We want to find the biaxial strain in its plane at which ZrPbPBr (single layer) has a mean nearest-neighbour distance of 2.6575 Å, to within 0.0007 Å, using PBEsol in Quantum ESPRESSO. Only the settings 0, +0.8, +1.6 and +2.4 % are available for runs, so the search is limited to these.

At 0 %, the first calculation yields 2.6534 Å. Our current value is too low. Physics points the way here: stretching a crystal usually moves its atoms apart. Following that, we moved to +1.6 % and obtained 2.6616 Å. Fitting a straight line through the two most recent results gives about +0.80 %, and the nearest setting, +0.8 %, yields 2.6572 Å. This meets the tolerance, and the search is finished.